To locate the pressure at which BAsO4 (I-4) attains a volume per atom of 11.4 Å³ within 0.1 Å³, we performed PET-OMat-S calculations in UPET 0.3.1 at several settings. Only the settings 0, 3, 6 and 9 GPa are admissible in the runs, which means that the search proceeds over these values alone.

At 0 GPa, the starting point of the search, the result is 12.0 Å³. As the current result is too high and pressure lowers the volume per atom, the search continues on the side this indicates, with 6 GPa. That run gives 10.9 Å³. From a straight line through the last two points, the target should lie at about 3.3 GPa. The closest setting that can be used is 3 GPa, which yields 11.4 Å³. The result therefore agrees with the target of 11.4 Å³ within the tolerance, and no further runs are needed.

The following table gives every run of the procedure in the sequence in which it was performed.

```
pressure (GPa)  volume per atom (Å³)
0                               12.0
6                               10.9
3                               11.4
```